**Matching a wanted shear modulus within crystals of two elements**

We want a crystal with a shear modulus of 183 GPa, give or take 7 GPa, from a set of 12 crystals of two elements. Each candidate gets its own PBEsol+D3(BJ) calculation in SIESTA 5.4.2.

We have the volume per atom for all candidates from earlier calculations. They are listed here.

| candidate | structure | volume per atom (Å³) |
|---|---|---|
| GaN | wurtzite | 11.32 |
| CuCl | rock salt | 15.16 |
| SrF2 | fluorite | 15.47 |
| CaF2 | fluorite | 12.96 |
| MgSe | rock salt | 19.89 |
| SiC | P6_3mc | 10.31 |
| ZnTe | wurtzite | 27.84 |
| GaSb | zinc blende | 28.16 |
| HgTe | wurtzite | 33.78 |
| MgSe | zinc blende | 25.91 |
| SiO2 | rutile | 7.80 |
| CdTe | wurtzite | 33.23 |

Among crystals of two elements, a larger volume per atom has mostly gone with a lower shear modulus in earlier results. That guides the choice here.

First up is MgSe (rock salt), with a shear modulus of 51 GPa. The value falls short, so we pick SiO2, with a smaller volume per atom of 7.80 Å³. Its result is 209 GPa. By a linear estimate, the target needs a volume per atom of about 9.79 Å³. Among the remaining crystals, SiC is closest at 10.31 Å³. Its result is 187 GPa. That matches 183 GPa within the tolerance, so this is our crystal.